Finding a target minimum direct gap among crystals of four elements

We search 13 crystals of four elements for a minimum direct gap of 2.2 eV, within 0.1 eV. Each candidate is calculated in turn with AK13 in VASP. A separate relaxation with PBEsol gave the crystal structures used here.

The mean atomic mass of each candidate is already known. The table lists it.

| candidate | mean atomic mass (u) |
|---|---|
| ScAl2InN4 (P3m1) | 34 |
| Ba2HfTiO6 (Fm-3m) | 60 |
| Ba2ZrTiO6 (Fm-3m) | 51 |
| In2Cu2Te3S (C2) | 96 |
| Ba2TiPbO6 (Fm-3m) | 63 |
| Al2GaInN4 (P3m1) | 37 |
| Al2InBN4 (P3m1) | 29 |
| Ca2GaAgTe4 (I-42m) | 96 |
| GaCd2AgTe4 (I-42m) | 114 |
| BiSbTe2Se2 (Cm) | 124 |
| Ba2TiSnO6 (Fm-3m) | 54 |
| In2Au2Te3S (C2) | 130 |
| YAl2InN4 (P3m1) | 39 |

In earlier results for crystals of four elements, the mean atomic mass and the minimum direct gap mostly move in opposite directions. A higher mean atomic mass thus points to a smaller minimum direct gap. This guides the choice. First comes In2Cu2Te3S. Its result is 0.8 eV. The result is too low. We turn to a lower mean atomic mass and choose YAl2InN4 (39 u). It yields 2.3 eV. This crystal meets the target of 2.2 eV. No more candidates need testing.